**Locating the biaxial strain in the (001) plane that gives RbBr (CsCl type) a chosen minimum direct gap**

The aim is to find the biaxial strain in the (001) plane at which the minimum direct gap of RbBr (CsCl type) reaches 4.32 eV, to within 0.01 eV. Calculations with PBEsol+D3(BJ) in VASP 6.6.1 are used for this. No settings other than -2, -1, 0, +1 and +2 % are available for calculation.

The first run, at -2 %, gives 4.48 eV.
The first run used a setting at one end of the available range, and its value was too high. Only settings on one side therefore remain, and the next is 0 %, which gives 4.44 eV.
That moved towards the target but fell short. Going further, to +2 %, gives 4.21 eV.
From the last two runs, a linear estimate places the target at roughly +1.0 %. The run at +1 %, the nearest setting, yields 4.32 eV.
This is within the tolerance, so the search ends.

Table of runs, in order of execution:

```
strain (%)  minimum direct gap (eV)
-2                             4.48
0                              4.44
2                              4.21
1                              4.32
```